Finding the pressure that gives BaSrZr2S6 (P-6m2) the wanted mean nearest-neighbour distance

The question is at which pressure the mean nearest-neighbour distance of BaSrZr2S6 (P-6m2) comes to 2.730 Å, within 0.001 Å. It is settled by PET-OMat-S calculations run in UPET 0.3.1. The settings open to us are limited to 0, 0.5, 1 and 2 GPa.

The first run, at 0 GPa, gives 2.736 Å. Current result too high, and pressure usually brings the atoms closer together, so the search moves to 1 GPa. Result: 2.725 Å. A linear estimate from the last two runs points to about 0.55 GPa. The closest available setting, 0.5 GPa, gives 2.730 Å. Target reached within the tolerance after three runs, so no further runs are needed.